The bulk modulus of CdAs2 (I4_122) as a function of share of As replaced by P

For CdAs2 (I4_122), we want the share of As replaced by P at which its bulk modulus equals 44.6 GPa within 0.5 GPa. Runs with PBEsol in the unnamed code settle this. The settings available for the runs were 0, 25, 50, 75 and 100 %, and no others.

We start at 75 %, which gives 51.0 GPa. Since the value is too high and one run leaves the direction open, we add a run at 25 %, giving 46.3 GPa.

A straight line through the last two runs reaches the target at about 7 %. The nearest available setting is 0 %, which gives 44.9 GPa. The result is within the tolerance, so the search is complete after three runs in total.